### Biaxial strain in the (0001) plane as a control parameter for the density of CuAg5Sn6 (P-3m1)

At which biaxial strain in the (0001) plane does the density of CuAg5Sn6 (P-3m1) reach 8.694 g/cm³, within 0.008 g/cm³? This section answers the question with LDA calculations in GPAW 26.7.0. Calculations are available only at -1.5, -1, -0.5 and 0 %.

A first calculation at −1.5 % yields 8.858 g/cm³. It is known that stretching a crystal usually lowers its density. Given a result that is too high, the search continued with −1 %, which gave 8.811 g/cm³. From a linear estimate through the last two points, the target lies at about +0.24 %. The next run therefore uses 0 % and gives 8.697 g/cm³. This lies within the tolerance, and the search ends after three runs.